**ScB2 (P6/mmm): finding the pressure that gives the wanted basal-plane thermal expansion coefficient at 300 K**

For ScB2 (P6/mmm), which pressure gives a basal-plane thermal expansion coefficient at 300 K of 2.7 ×10⁻⁶/K? A result within 0.1 ×10⁻⁶/K counts. We find out with PBEsol in VASP. The calculations can be done at 0, 5, 10, 15 and 20 GPa. No other settings are available.

The first run, at 0 GPa, gives 4.3 ×10⁻⁶/K. The first run sat at one end of the settings, and the value was too high. There is nowhere to go but the other way. So the next run uses 10 GPa, which gives 3.3 ×10⁻⁶/K. Draw a straight line through the last two results. It hits the target near 16.0 GPa. We run at 15 GPa, the closest setting we have, and get 3.0 ×10⁻⁶/K. From the last two runs, a linear estimate puts the target at about 20.0 GPa. We take 20 GPa, the closest available. It gives 2.6 ×10⁻⁶/K. The search ends here, after four runs, since this result meets the target within the tolerance.

Here are all the runs from above, in the order in which they were done.

```json
[
  {"pressure (GPa)": 0, "basal-plane thermal expansion coefficient at 300 K (×10⁻⁶/K)": 4.3},
  {"pressure (GPa)": 10, "basal-plane thermal expansion coefficient at 300 K (×10⁻⁶/K)": 3.3},
  {"pressure (GPa)": 15, "basal-plane thermal expansion coefficient at 300 K (×10⁻⁶/K)": 3.0},
  {"pressure (GPa)": 20, "basal-plane thermal expansion coefficient at 300 K (×10⁻⁶/K)": 2.6}
]
```